The question addressed here is what pressure gives ZrTi2Pb3O9 (Cmmm) a mean nearest-neighbour distance of 2.1010 Å, within 0.0006 Å. It is answered by a sequence of MACE-MPA-0 calculations in MACE. Calculations are available only at the following settings: 0, 1.5, 3 and 4.5 GPa.

The search begins at 0 GPa, where the result is 2.1080 Å.

So far the result is too high. It is known that pressure usually brings the atoms closer together. The search therefore moves to 1.5 GPa, which yields 2.1052 Å.

The last step moved the value in the right direction but not far enough, so the next run is made further on, at 3 GPa. It gives 2.1022 Å.

Although the last step brought the value closer to the target, it was insufficient, and a run at 4.5 GPa, further along, follows. It yields 2.0992 Å.

Between the neighbouring settings 3 GPa and 4.5 GPa the result passes the target of 2.1010 Å, but neither setting comes within the tolerance. The setting 3 GPa gives the closest value, 2.1022 Å. Interpolating linearly, the target would be reached at roughly 3.6 GPa.